Among point defects in crystals that contain aluminium, one with the right maximum gap near the Fermi level

The search covers 13 point defects in crystals that contain aluminium, looking for one with a maximum gap near the Fermi level of 0.54 eV, within 0.10 eV. Each candidate is calculated separately with PBEsol in GPAW 26.7.0.

The following table lists the distance to the site's neighbours of the candidates, known from earlier calculations.

```
candidate    crystal structure                      defect  mean distance to neighbours (Å)
Al2In3As2P3                 Cm                    11.1% Si                           2.5347
Al2InAsP2                 P3m1                      25% Se                           2.5930
Al5As4P                  I-4m2  Be-doped, cell of 50 atoms                           2.2735
Al3As2P                   P3m1                    16.7% Sn                           2.6711
Al2SbAs                    R3m                      25% Si                           2.4470
AlInAs2                    R3m  Se-doped, cell of 32 atoms                           2.6558
GaAlAs2                    R3m  In-doped, cell of 28 atoms                           2.6001
AlAs                  wurtzite  Ge-doped, cell of 48 atoms                           2.4440
Ga3AlAs4                    Cm  Ge-doped, cell of 32 atoms                           2.5014
Al3AsP2                   C222                    12.5% Se                           2.5283
AlGa3As3P                   Cm                    16.7% Ge                           2.5006
Al4SnO8                   C2/m  Cl-doped, cell of 39 atoms                           2.4385
YAlO3                     R-3c                      25% Cd                           2.1885
```

Earlier results for point defects in crystals that contain aluminium show that those with a larger distance to the site's neighbours mostly have a smaller maximum gap near the Fermi level. This guides the choice of the next candidate.

We begin with Ge-doped AlAs. Its maximum gap near the Fermi level comes out as 1.51 eV.

The value is above the target, so the next choice is Al2In3As2P3 with 11.1% Si, with a larger distance to the site's neighbours of 2.5347 Å, and it gives 0.90 eV.

A linear estimate from the last two results points to a distance to the site's neighbours near 2.5882 Å. The closest remaining candidate is Al2InAsP2 with 25% Se, with 2.5930 Å, and its result is 0.60 eV.

That is close enough to the target to end the search, after three runs, with this crystal.